### Which of the crystals that contain lanthanum has the wanted density of states near the Fermi level

Which of 15 crystals that contain lanthanum has a density of states near the Fermi level of 0.231 states/eV per atom, within 0.040 states/eV per atom? I calculated the density of states near the Fermi level for one candidate at a time, using PBE in SIESTA. The crystal structures had been relaxed with PBEsol before these calculations. For every candidate, the mean atomic mass is known in advance:

```
candidate,mean atomic mass (u)
La2TiCoO6 (P4/mmm),48.06
LaPt2 (cubic Laves),176.36
La6MgAl (P4/mmm),110.59
La3Pb7 (Cmmm),186.71
La6MgIn (P4/mmm),121.57
La6MgGa (P4/mmm),115.94
La2HfNiO6 (P4/mmm),61.10
LaHg2 (P6/mmm),180.03
La2TiMnO6 (Fm-3m),47.66
LaMnSi2 (P4/mmm),62.50
BaLaMg4 (F-43m),62.24
LaSe (rock salt),108.94
LaFeS3 (cubic perovskite),58.19
La2AlFeO6 (P4/mmm),45.66
La2VPtO6 (P4/mmm),61.98
```

The choice of candidates rests on earlier results for crystals that contain lanthanum: those with a higher mean atomic mass mostly have a higher density of states near the Fermi level.

The search begins with La6MgGa, whose density of states near the Fermi level is 1.238 states/eV per atom. Since the value is too high, the next choice is La2AlFeO6, whose mean atomic mass is lower at 45.66 u. The result is 0.253 states/eV per atom. This is the crystal in question. The search is finished after two runs.